Our goal is a crystal with a Debye temperature of 336 K, allowing 20 K either way. There are 8 crystals of four elements to choose from, and each calculation, done with r2SCAN in the unnamed code, covers one of them.

From earlier calculations we already know the mean nearest-neighbour distance of every candidate:

| candidate | mean nearest-neighbour distance (Å) |
|---|---|
| ScTaPb2O6 (Amm2) | 2.0378 |
| CsRbPb2Cl6 (Pmn2_1) | 2.9532 |
| Mn3Cd2Re3Ge4 (Cmmm) | 2.5822 |
| Sr2HfPbO6 (Fm-3m) | 2.2346 |
| AlCdBiTe (R3m) | 2.7353 |
| Zr5HfAl2N2 (Amm2) | 2.3896 |
| Ti2NbCN2 (P3m1) | 2.1342 |
| Hf2SiGeO8 (Cmmm) | 1.8673 |

For crystals of four elements, earlier results show the mean nearest-neighbour distance and the Debye temperature mostly moving in opposite directions, so a larger mean nearest-neighbour distance suggests a lower Debye temperature. That guides our choice. The first candidate is Hf2SiGeO8. Its Debye temperature comes out as 628 K. Since the result exceeds the target, the next candidate has a larger mean nearest-neighbour distance. This is Zr5HfAl2N2 (2.3896 Å), which gives 482 K. Using a linear estimate through the last two points, we aim for a mean nearest-neighbour distance of about 2.9119 Å. That leads us to CsRbPb2Cl6, with 2.9532 Å, and the result is 146 K. The last two results define a straight line that meets the target at a mean nearest-neighbour distance of around 2.6345 Å. The nearest remaining crystal is Mn3Cd2Re3Ge4 (2.5822 Å), which gives 330 K. This crystal meets the target, and we have found it after four runs.